# Searching among crystals that contain titanium for a target volume per atom

The question is which of 12 crystals that contain titanium reaches a volume per atom of 14.58 Å³, to within 0.20 Å³. Each candidate is calculated in turn using PET-MAD-S 1.6 in UPET. Below, the table lists the mean atomic mass of each candidate, which is already known.

| candidate | mean atomic mass (u) |
|---|---|
| TiW3 (Ama2) | 149.8 |
| Li8TiO6 (P6_3cm) | 13.3 |
| SrTiSnPbO6 (R3m) | 55.7 |
| Ti2NbCN2 (I4/mmm) | 38.1 |
| HfTiW2O8 (Pmmm) | 60.2 |
| BaSrTi2O6 (Imm2) | 41.7 |
| TiMoSi2Ge2 (C2) | 57.5 |
| Ti4AlN3 (P6_3/mmc) | 32.6 |
| TiSe (WC type) | 63.4 |
| HfTi2Pb3O9 (Cmmm) | 69.3 |
| TiSi (Pnma) | 38.0 |
| TiNbN2 (P-3m1) | 42.2 |

Earlier results for crystals that contain titanium show that those with a higher mean atomic mass mostly have a larger volume per atom. This was used to guide the choice of the next candidate. For the first candidate, Ti2NbCN2, the result is 10.19 Å³. The result is below the target, so we choose a crystal with a higher mean atomic mass, namely HfTi2Pb3O9 (69.3 u). It gives 12.89 Å³. Since the value is too low, the next candidate is TiW3, with a higher mean atomic mass of 149.8 u. Its result is 16.19 Å³. The closest result in this search was 16.19 Å³ for TiW3. Based on the rule used and on all results so far, the wanted crystal needs a mean atomic mass between 69.3 u and 149.8 u, and none of the remaining candidates has one. The search therefore ends without finding it.